The strain along [001] under uniaxial stress required for a set c-axis lattice thermal conductivity at 300 K in LiBeP (P4/nmm)

Problem: find the strain along [001] under uniaxial stress for which the c-axis lattice thermal conductivity at 300 K of LiBeP (P4/nmm) equals 5.19 W/(m K) within a tolerance of 0.08 W/(m K). Calculations use PET-OMAD-S in UPET 0.3.1. Consider only -0.75, 0, +0.75 and +1.5 %, since runs at any other setting are not possible here.

The run at 0 % returns 5.71 W/(m K). The value is above the target, and a single point gives no direction. We therefore try +0.75 %, which gives 5.17 W/(m K). This meets the target of 5.19 W/(m K) within the tolerance. The search ends after two runs. Interpolated between the runs, the setting for exactly 5.19 W/(m K) is about +0.722 %.